**Matching a chosen minimum optical phonon frequency within a set of crystals that contain magnesium**

We calculate the minimum optical phonon frequency of 15 crystals that contain magnesium with PBEsol in VASP, one candidate at a time, until one comes within 7.00 cm⁻¹ of 53.50 cm⁻¹.

The table below lists the mean atomic mass of each candidate, which is already known.

\begin{tabular}{lr}
\hline
candidate & mean atomic mass (u) \\
\hline
MgTiSb2S6 (R3) & 50.8 \\
MgAl2 (cubic Laves) & 26.1 \\
MgZrInIr (F-43m) & 105.6 \\
Mg4SnN4 (P-43m) & 30.2 \\
MgSnSe2 (R-3m) & 75.2 \\
Mg3ZnS4 (R-3m) & 33.3 \\
MgNiO2 (R-3m) & 28.7 \\
CsMgSb (P4/nmm) & 93.0 \\
Mg3Cd2O5 (R-3m) & 37.8 \\
MgAl4PbO8 (F-43m) & 33.4 \\
MgZnSi2O6 (R3) & 24.2 \\
Mg2Ni (antifluorite) & 35.8 \\
MgBe3O4 (Pm) & 14.4 \\
Mg2TiSiO6 (R3) & 22.1 \\
NaLaMg4As4 (P2/m) & 55.9 \\
\hline
\end{tabular}

The search draws on a trend seen in earlier results for crystals that contain magnesium: a higher mean atomic mass mostly comes with a lower minimum optical phonon frequency.

1. For MgBe3O4, the first candidate, we get 220.55 cm⁻¹.
2. Too high, so we pick a candidate with a higher mean atomic mass. MgSnSe2 has 75.2 u and gives 69.16 cm⁻¹.
3. Above target. Going to a higher mean atomic mass, we calculate CsMgSb (93.0 u) and get 52.22 cm⁻¹.

The result lies within the tolerance, which makes this crystal the answer.